What biaxial strain in its plane gives TaS2 (single layer) the mean nearest-neighbour distance we are after

Our target is a mean nearest-neighbour distance of 2.4754 Å for TaS2 (single layer), within 0.0009 Å, and the setting to vary is the biaxial strain in its plane. Each run is a PBE calculation in GPAW. The calculations can only be run at a fixed set of settings, however: -1, 0, +1 and +2 %.

Starting at 0 %, we obtain 2.4820 Å. At this point the value is too high. It is well established that stretching a crystal usually moves its atoms apart, so -1 % is the sensible next step. It gives 2.4759 Å. This falls within the tolerance of the target, and the search ends after two runs.